Dependence of the mean nearest-neighbour distance of Ni3PtSi4 (Pm) on biaxial strain in the (100) plane, with a search for a set value

The aim is to find the biaxial strain in the (100) plane that brings the mean nearest-neighbour distance of Ni3PtSi4 (Pm) to 2.3135 Å within 0.0005 Å, using PET-OMat-S calculations performed in UPET. The available runs are restricted to the settings -1.5, -1, -0.5 and 0 %.

The first run, at 0 %, gives 2.3204 Å.

The last value was too high. Because stretching a crystal usually moves its atoms apart, the search continued at -0.5 %, where the value is 2.3170 Å.

A linear estimate from the last two runs places the target near -1.01 %. The closest setting available, -1 %, yields 2.3138 Å.

The value is within the tolerance of the target, so the search stops here, after three runs in total.